The target is a mean nearest-neighbour distance of 2.5118 Å for Ge (diamond), within 0.0008 Å. The setting to vary is the biaxial strain in the (001) plane. Each run uses GFN1-xTB in tblite 0.8.0. The available settings are -1, -0.5, 0, +0.5 and +1 %, and no others.

The first run is at +1 %. It gives 2.5195 Å.
The current value is too high. Physics tells us that stretching a crystal usually moves its atoms apart. This points to 0 %, which gives 2.5113 Å.
This is within the tolerance. The search ends.